For ZnHgTeSe (P2), the biaxial strain in the (001) plane is sought that brings the strain normal to the plane to −3.0 %, within 0.3 %, using PBEsol calculations in VASP 6.6.1. Calculations are available only at -3, -1.5, +1.5 and +3 %.

Run one, at −1.5 %: 1.4 %.
It is known that a crystal that is stretched in a plane usually gets thinner across it. The value so far is too high, so the search continues with +3 %, which yields −3.0 %.
This is within the tolerance, so the search ends.